### Minimum direct gap of Al2GaPN2 (P2_1) as a function of strain along [100] under uniaxial stress

A series of PBE calculations with Quantum ESPRESSO was used to identify the strain along [100] under uniaxial stress at which the minimum direct gap of Al2GaPN2 (P2_1) comes to 2.518 eV, within 0.005 eV. Calculations are available only at the following settings: 0, +1, +2 and +3 %.

We began at +3 %, which yields 2.480 eV.

The first run used the extreme setting and returned a value that was too low. This left settings on a single side of it, of which +2 % was tried next. The result was 2.518 eV. The result is within the tolerance, so no further runs were required.